## Mn3W3B4 (Amm2): mean nearest-neighbour distance against strain along [001] under uniaxial stress

At what strain along [001] under uniaxial stress does the mean nearest-neighbour distance of Mn3W3B4 (Amm2) equal 2.1005 Å to within 0.0010 Å? This is determined by MACE-MPA-0 calculations in MACE 0.3.16. Only the settings 0, +1, +2 and +3 % can be computed.

A first calculation at +3 % returns 2.1219 Å. The current result is too high, and stretching a crystal usually moves its atoms apart. The search therefore moves to +2 %. Result: 2.1155 Å. From the last two runs a linear estimate gives about -0.3 %, so the next run is at 0 %, the nearest setting to it. It returns 2.0998 Å. The result lies within the tolerance, so the search ends here.